**The pressure required for a given mean nearest-neighbour distance of BeSe (zinc blende)**

This entry determines the pressure at which BeSe (zinc blende) attains a mean nearest-neighbour distance of 2.1482 Å, within a tolerance of 0.0060 Å. The calculations use PBEsol and were run in VASP. It should be understood that results can be obtained solely at 0, 5, 10 and 20 GPa.

The initial run is made at 0 GPa. It gives 2.2233 Å. At this stage the result is too high. It is known that pressure usually brings the atoms closer together, and the search therefore moves to 5 GPa, where the value is 2.1819 Å. On a linear estimate from the preceding two runs, the target should be met near 9.1 GPa. The next run is at 10 GPa, the nearest setting available, and gives 2.1482 Å. This result agrees with the target of 2.1482 Å within the tolerance, and the search ends after three runs.

For reference, every run is collected below in the order of execution.

\begin{tabular}{lr}
\hline
pressure (GPa) & mean nearest-neighbour distance (Å) \\
\hline
0 & 2.2233 \\
5 & 2.1819 \\
10 & 2.1482 \\
\hline
\end{tabular}